The aim is to identify, from 13 crystals that contain zinc, a crystal whose bulk modulus equals 43 GPa with a tolerance of 4 GPa. Candidates are calculated one after another with PBEsol in the unnamed code. For each candidate, the formation energy is already available from earlier calculations and is reported below.

```
candidate,structure,formation energy (eV/atom)
MgZn3F8,Immm,-2.60
Cu2ZnSnS4,I-42m,-0.49
MgZn4S4O,Imm2,-1.10
Zn5TeSeS3,R3m,-0.66
Mg2Zn3CdO6,R3,-1.78
ZnHgSe2,Pna2_1,-0.43
MgZnCd2S4,P3m1,-0.86
Y2ZnNiO6,R-3,-2.33
ZnBe2CdTe3Se,Cm,-0.43
Ac2ZnPb,Heusler,-0.35
MgZn4O5,Imm2,-1.70
MgZn2Hg2Te5,I-4m2,-0.36
Mg3ZnF8,Immm,-3.23
```

The choice of candidates is guided by the observation, from earlier results for crystals that contain zinc, that a higher formation energy tends to coincide with a lower bulk modulus.

The initial calculation, for Mg2Zn3CdO6, returns a bulk modulus of 126 GPa. As this exceeds the target, a crystal with a higher formation energy is chosen next: Ac2ZnPb, with -0.35 eV/atom, which gives 46 GPa. This crystal therefore meets the criterion of 43 GPa, and the search concludes after two runs.